**Tuning the band gap of AlGaIn2O6 (R3) by varying the biaxial strain in the (11-20) plane**

At what biaxial strain in the (11-20) plane does the band gap of AlGaIn2O6 (R3) reach 1.94 eV, to within 0.01 eV? We answer this with calculations using PBEsol in ABINIT. The set of available settings is limited to 0, +0.5, +1 and +1.5 %.

The first calculation is made at +1.5 % and gives 1.92 eV. At the extreme setting the value is too low. With no setting further out to try, the search has to continue on the opposite side, and +0.5 % is the next candidate. Its result is 2.01 eV. Between +0.5 % and +1.5 % lies the target, so we run at +1 % and get 1.97 eV. No available setting meets the target. The results for the neighbouring settings +1 % and +1.5 % bracket 1.94 eV, yet both lie outside the tolerance. The best we can do is +1.5 %, which gives 1.92 eV, and linear interpolation puts the target at roughly +1.30 %.